# Finding the pressure that gives InAlSb2 (R3m) a chosen lattice parameter c

The aim is to find the pressure at which InAlSb2 (R3m) has a lattice parameter c of 21.9659 Å, within 0.0200 Å. The runs use PBE in VASP 6.6.1. The possible settings are 0, 0.5, 1, 1.5 and 2 GPa. Values between them were not calculated.

The first run, at 0 GPa, gives 22.2778 Å. The result so far was too high. Since pressure usually shortens the lattice parameters, the next run used 0.5 GPa. It gave 22.1946 Å. By a linear estimate, the target lies at about 1.87 GPa. The run is made at 2 GPa, the nearest possible setting. It yields 21.9703 Å. The result lies within the tolerance. No further runs were needed.

The following table summarizes the runs. Their order is the order in which they were made.

```
pressure (GPa)    c (Å)
0               22.2778
0.5             22.1946
2               21.9703
```